Here the question is which of 9 crystals that contain aluminium gives an elastic constant C11 of 104.1 GPa. A deviation of 9.0 GPa is allowed. The elastic constant C11 is calculated candidate by candidate, using MACE-MPA-0+D3(BJ) in MACE 0.3.16.

We start from known values. Earlier calculations give the formation energy of all candidates, listed here.

| candidate | structure | formation energy (eV/atom) |
|---|---|---|
| YAlCO | P6_3mc | −1.7701 |
| YAlGa2O6 | R3 | −2.7313 |
| Al5SbAs4 | R3m | −0.3386 |
| Al3InO6 | R3 | −2.8434 |
| Al2SeS | R3m | −0.7670 |
| AlGa4P5 | I-4m2 | −0.4456 |
| Al6GaSb7 | R3m | −0.0899 |
| ScAlSe3 | P3m1 | −1.2700 |
| AlGaCu2O4 | R-3m | −1.8490 |

For crystals that contain aluminium, earlier results link two properties. When the formation energy is higher, the elastic constant C11 is mostly lower. The search follows this trend.

Start with YAlCO. The calculation gives 296.2 GPa.

The result is above the target. A crystal with a higher formation energy is needed. Al5SbAs4 has a formation energy of −0.3386 eV/atom, and it gives 133.0 GPa.

Too high. The next candidate needs a higher formation energy. That is Al6GaSb7, at −0.0899 eV/atom. Its result is 100.9 GPa.

The value lies within the tolerance. The crystal we wanted has been found.